The task is to find the pressure that brings the mean nearest-neighbour distance of AlGa2B3N6 (Amm2) to 1.567 Å, within 0.001 Å. Each run is a calculation with PBE+D3(BJ) in VASP 6.6.1. Only the settings 0, 1.5, 3 and 6 GPa can be computed. Values between them are not available.

The search starts at 1.5 GPa, which gives 1.565 Å. So far the result is too low. It is known that pressure usually brings the atoms closer together. The search therefore moves to 0 GPa. The value there is 1.567 Å. This is within the tolerance. No further run is needed.